A target mean nearest-neighbour distance of 2.148 Å, with a tolerance of 0.001 Å, is set for InN (wurtzite). The required biaxial strain in the (10-10) plane is located by calculations with PBE+D3(BJ) in VASP. Runs are restricted to -4.5, -3, -1.5 and 0 %.

At 0 %, a value of 2.169 Å is obtained in the first run. The value obtained so far is too high. Since stretching a crystal usually moves its atoms apart, -1.5 % was run next, and 2.158 Å was obtained. A linear estimate from the last two runs places the target at about -2.9 %. The run is made at -3 %, the nearest available setting, and gives 2.148 Å. The target of 2.148 Å is thereby met within the tolerance. No further runs are needed.